Our aim was to find a candidate among 11 films with (110) faces with an electron affinity within 0.040 eV of 1.381 eV. The calculations were done one crystal at a time in Quantum ESPRESSO 7.5 with PBE+D3. We did not relax the structures in this step. They had already been relaxed with PBEsol. Here are the band gaps of all the candidates, as found in earlier calculations.

| candidate | crystal structure | film | band gap (eV) |
|---|---|---|---|
| In2SbP(110) | – | 8 Å, Sb at the surface | 0.504 |
| InAs(110) | zinc blende | 4.3 Å | 1.535 |
| MgGeAs2(110) | I-42d | 10.6 Å | 0.906 |
| AgCl(110) | rock salt | 9.6 Å | 0.908 |
| In2AsP(110) | – | 8 Å, As at the surface | 1.147 |
| InP(110) | – | 8 Å, P at the surface | 1.325 |
| LiH(110) | rock salt | 18.3 Å | 2.932 |
| GeSn(110) | zinc blende | 10.8 Å, H-capped | 0.514 |
| AlAs(110) | zinc blende | 16.1 Å | 0.971 |
| In2PN(110) | – | 8 Å, N at the surface | 0.217 |
| SnSe2(110) | I-42d | 10.2 Å | 1.132 |

Earlier results for films with (110) faces show that those with a larger band gap mostly have a smaller electron affinity. We used this to guide which candidate to try.

The first candidate is MgGeAs2(110), and its electron affinity comes out as 4.269 eV.

This is higher than we want, so we went to LiH(110), whose band gap of 2.932 eV is larger. We get 1.382 eV.

So this is the crystal we were looking for.